Which of 15 crystals of space group R-3m has an elastic constant C13 of 124 GPa within 6 GPa? To answer this, the elastic constant C13 was calculated candidate by candidate using PET-OMat-S in UPET. For each candidate, the mean nearest-neighbour distance is available from earlier calculations and is given in the following table.

| candidate | mean nearest-neighbour distance (Å) |
|---|---|
| Ac4CdHgGe2 | 3.4367 |
| CoRuSi2Ge2 | 2.3842 |
| Ni2Cu2Ir | 2.5301 |
| ZrV4N5 | 2.0871 |
| Zr2Hf2NbN5 | 2.2477 |
| TiAlC2 | 2.1536 |
| Hf2SiC | 2.4144 |
| Li2MgMnPd4 | 2.6304 |
| MnGa2Pt4Re | 2.6419 |
| TaAlW2Mo4 | 2.7277 |
| Hf3NbC4 | 2.2971 |
| LuTlTe2 | 3.1638 |
| Al2NiCu5 | 2.4963 |
| Cd2BiCl | 3.0671 |
| NiMo | 2.6658 |

Among crystals of space group R-3m, a larger mean nearest-neighbour distance has mostly gone with a lower elastic constant C13 in earlier results, and the selection was made accordingly. Starting with Li2MgMnPd4, the elastic constant C13 comes out as 56 GPa. The result is too low. The next candidate, Zr2Hf2NbN5, has a smaller mean nearest-neighbour distance (2.2477 Å) and gives 184 GPa. A straight line through the last two points reaches the target at a mean nearest-neighbour distance of about 2.4271 Å. Among the candidates not yet calculated, Hf2SiC (2.4144 Å) is closest and yields 107 GPa. A straight line through the last two results puts the target at a mean nearest-neighbour distance of about 2.3776 Å. Of the remaining candidates, CoRuSi2Ge2 (2.3842 Å) comes nearest and gives 127 GPa. With this result within the tolerance, the search is complete. It required four runs.